## Determination of the share of Ga replaced by Al that yields a target band gap in GaCdAsS (R3m)

The question addressed here is at which share of Ga replaced by Al the band gap of GaCdAsS (R3m) reaches 1.36 eV, within 0.04 eV. It is answered by HSE06 calculations in the unnamed plane-wave code. The available runs are restricted to 0, 25, 50, 75 and 100 %, and no intermediate settings can be computed.

The initial run is made at 50 % and yields 1.72 eV. This exceeds the target. To establish which way the value changes, a second run is made at 25 %, with the result 1.54 eV. Since the last step moved towards the target without reaching it, the setting is advanced further, to 0 %, where the value is 1.35 eV. With this result inside the tolerance, the search ends.